For Co3NiGe2 (Pm), we look for the shear strain between [100] and [010] at which the mean nearest-neighbour distance equals 2.3385 Å within a tolerance of 0.0006 Å. The answer is found by running PBEsol calculations in VASP at several settings. Runs can be carried out at 0, +1.5, +3 and +4.5 % and at no other settings.

A first calculation at 0 % returns 2.3510 Å. The search began at one end of the settings, where the result turned out too high. Only one direction was left open after that, and the following run, at +1.5 %, gave 2.3470 Å.

A straight line through the last two runs reaches the target at about +4.7 %. The nearest available setting is +4.5 %, and the run there gives 2.3386 Å. This is within the tolerance of the target, so the search ended here after three runs.

Each run mentioned in this section appears in the table below, arranged in the order of execution.

| strain (%) | mean nearest-neighbour distance (Å) |
|---|---|
| 0 | 2.3510 |
| 1.5 | 2.3470 |
| 4.5 | 2.3386 |